Our goal is a crystal with a band gap of 1.4 eV, within 0.1 eV, chosen from 11 crystals that contain indium. The calculations use LAK in VASP 6.6.1, and we run them for one candidate at a time. The crystal structures used here were relaxed beforehand with a different method, PBE. Before we start, it helps to look at the known mean atomic mass of each candidate, listed below.

```
candidate     structure  mean atomic mass (u)
In3Au5Se4          C2/m                 137.1
Al3In3As5P         P3m1                  69.2
In3B5N8              C2                  31.9
InCuTe2            C2/m                 108.4
GaIn2SbN2          P3m1                  74.9
GaInAs2             R3m                  83.6
In4As3N             R3m                  87.3
KInBr2            P-3m1                  78.4
In2Cu2O5       P6_3/mmc                  48.5
Al2In2SbAs2P         Pm                  73.3
ScInO3              R3c                  41.6
```

Among crystals that contain indium, a higher mean atomic mass mostly goes together with a smaller band gap, as earlier results show. This gives us a useful hint for choosing the next candidate.

We start with GaIn2SbN2, whose band gap comes out as 0.0 eV.

Too low, so next comes ScInO3 with a lower mean atomic mass of 41.6 u, giving 3.5 eV.

A straight line through the last two results puts the target at a mean atomic mass of about 61.6 u. Of the candidates left, Al3In3As5P comes nearest, with 69.2 u, and it gives 1.4 eV.

This falls within the tolerance, so the search is complete after three runs, and this crystal is our answer.